At which share of Sn replaced by Hf does the density of Sn4Se3S5 (Cm) reach 6.797 g/cm³, within 0.080 g/cm³? This is determined by calculations with PBE+D3(BJ) in GPAW. No settings other than 0, 25, 50, 75 and 100 % were considered in the calculations.

First, a run at 50 % is performed, giving 5.851 g/cm³. This is too low, and the direction cannot be told from one run, so a second run is made at 100 %, giving 6.767 g/cm³. The deviation from the target is within the tolerance. The search was therefore closed.